The question for BaS (rock salt) is at which share of S replaced by Te its shear modulus reaches 23.53 GPa, within 0.40 GPa. We answer it with PBEsol calculations in Quantum ESPRESSO. We can run the calculations at 0, 25, 50 and 100 % and at no other settings.

Starting point: 100 %, which gives 17.96 GPa. The starting run used an end-of-range setting, and the result undershot. Only one side is left to try, so 50 % comes next, with a result of 21.25 GPa. The straight line through the two most recent runs hits the target around 15 %. At 25 %, the nearest available setting, we get 23.52 GPa. That result is within the tolerance, which wraps up the search after three runs.